For ZnHgTeSe (P3m1), the share of Hg replaced by Cd giving a density of 5.899 g/cm³ (within 0.070 g/cm³) is determined by PET-OMAD-S+D3(BJ) calculations in UPET 0.3.1. The available settings are limited to 0, 33.3, 66.7 and 100 %.

The first run, at 33.3 %, gives 6.766 g/cm³. This is too high, and one run does not show which way to go. A second run at 0 % gives 7.197 g/cm³.

The direction was wrong. A run on the other side, at 100 %, gives 5.893 g/cm³. This lies within the tolerance, and the search is complete.

The runs described above are collected below in the order performed.

```
share replaced (%)	density (g/cm³)
33.3	6.766
0	7.197
100	5.893
```